Runs with PBEsol in VASP are used to find the biaxial strain in the (0001) plane at which the Fermi velocity of TiTaC2 (R-3m) equals 6.717 ×10⁵ m/s within 0.010 ×10⁵ m/s. Calculations are available only at the following settings: -0.5, 0, +0.5 and +1 %.

At 0 %, the result is 6.799 ×10⁵ m/s.

The result exceeds the target. A second run at +1 %, needed to find the direction, yields 6.639 ×10⁵ m/s.

From the last two runs, a linear estimate gives about +0.51 %. The closest available setting, +0.5 %, yields 6.720 ×10⁵ m/s.

The result is close enough to the target of 6.717 ×10⁵ m/s, and the search stops here.